It was to be determined which of 16 crystals that contain nitrogen has a minimum direct gap of 5.4 eV within 0.2 eV. Candidates were calculated one after the other using GPAW 26.7.0 at the HSE06@PBE level. All structures had been relaxed previously, using LDA.

The mean atomic mass was available for every candidate in advance and is tabulated below.

```json
[
  {"candidate": "Rb2Zn3TeN2 (P6/mmm)", "mean atomic mass (u)": 65.34},
  {"candidate": "B2PN (R3m)", "mean atomic mass (u)": 16.65},
  {"candidate": "Zn2SiGeN4 (P2_1)", "mean atomic mass (u)": 35.94},
  {"candidate": "H4NF (P6_3mc)", "mean atomic mass (u)": 6.17},
  {"candidate": "AlN (NiAs type)", "mean atomic mass (u)": 20.49},
  {"candidate": "Al5InN6 (P3m1)", "mean atomic mass (u)": 27.81},
  {"candidate": "Si3Ge3N8 (C2)", "mean atomic mass (u)": 29.59},
  {"candidate": "Si3Ge3N8 (Imm2)", "mean atomic mass (u)": 29.59},
  {"candidate": "SiGeSn2N4 (Pmc2_1)", "mean atomic mass (u)": 49.27},
  {"candidate": "KLi2BN2 (I4/mmm)", "mean atomic mass (u)": 15.30},
  {"candidate": "Cs2Zn3SN2 (P6/mmm)", "mean atomic mass (u)": 65.25},
  {"candidate": "GaN (wurtzite)", "mean atomic mass (u)": 41.87},
  {"candidate": "Ta3Al3N8 (P-6)", "mean atomic mass (u)": 52.56},
  {"candidate": "Si2GeN4 (Pm)", "mean atomic mass (u)": 26.40},
  {"candidate": "Hf2GeN4 (P2_1/m)", "mean atomic mass (u)": 69.38},
  {"candidate": "GaAlN2 (P-4m2)", "mean atomic mass (u)": 31.18}
]
```

In earlier results for crystals that contain nitrogen, candidates with a higher mean atomic mass mostly showed a smaller minimum direct gap. The search is directed accordingly.

A first calculation for GaAlN2 gave 4.4 eV.

The value falls short of the target. Accordingly, AlN, whose mean atomic mass is lower at 20.49 u, was calculated next and yielded 6.8 eV.

A linear estimate from the last two results indicated a mean atomic mass of about 26.73 u. The nearest remaining candidate, Si2GeN4 (26.40 u), yielded 5.5 eV.

The target of 5.4 eV is thus met within the tolerance, and the search is concluded after three runs.